Here the task is to pick, out of 9 crystals of the Cu3Au type, one whose minimum optical phonon frequency is 83.68 cm⁻¹, within 4.00 cm⁻¹. Each candidate is run separately with SevenNet-l3i5 in SevenNet 0.13.0.

The table lists the known mean atomic mass for each candidate.

\begin{tabular}{lr}
\hline
candidate & mean atomic mass (u) \\
\hline
HfRh3 & 122 \\
Fe3Sb & 72 \\
ZrNi3 & 67 \\
ZnAg3 & 97 \\
ZnAu3 & 164 \\
GaFe3 & 59 \\
ZnCu3 & 64 \\
Pd3Ru & 105 \\
Nb3Si & 77 \\
\hline
\end{tabular}

Earlier results for crystals of the Cu3Au type show that those with a higher mean atomic mass mostly have a lower minimum optical phonon frequency, which helps guide the choice.

1. The first candidate is GaFe3, and its minimum optical phonon frequency comes out as 161.40 cm⁻¹.
2. To bring the value down, HfRh3 is next, as its mean atomic mass is higher (122 u). The result is 93.61 cm⁻¹.
3. With the last result too high, ZnAu3 follows (mean atomic mass 164 u, which is higher), and it gives 46.92 cm⁻¹.

After three runs, I have to report no hit. The guiding rule, together with what the runs gave, puts the mean atomic mass of the wanted crystal between 122 u and 164 u, with 83.68 cm⁻¹ as the aim. No candidate left untried falls there. Nearest was HfRh3, with 93.61 cm⁻¹.